The aim is to find the pressure at which Rh (fcc) has a density of 12.660 g/cm³, within 0.020 g/cm³. The density is calculated with r2SCAN in GPAW. The available settings are limited to 0, 2.5, 5, 7.5 and 10 GPa.

A first calculation at 0 GPa gives 12.246 g/cm³. It is known that pressure raises the density. With the value so far too low, the search moves to 5 GPa, which yields 12.463 g/cm³. A straight line through the two latest runs meets the target at roughly 9.5 GPa. The next run is therefore at 10 GPa, the nearest available setting, giving 12.666 g/cm³. The result lies within the tolerance, so the search stops here.